For Sb2TeSeS (R3m), we search for the biaxial strain in the (0001) plane that brings the mean nearest-neighbour distance to 2.8803 Å, allowing a deviation of 0.0010 Å. All runs use PBE+D3(BJ) in CP2K. Only the following settings are available for runs: -0.75, 0, +0.75 and +1.5 %.

A first calculation at 0 % yields 2.8725 Å. Here stretching a crystal usually moves its atoms apart. With the value so far too low, that places the next run at +1.5 %, and the result there is 2.8871 Å. The linear estimate from the last two runs is about +0.80 %. The nearest setting we can use is +0.75 %, and it yields 2.8800 Å. Since this is within the tolerance, the search is finished after three runs.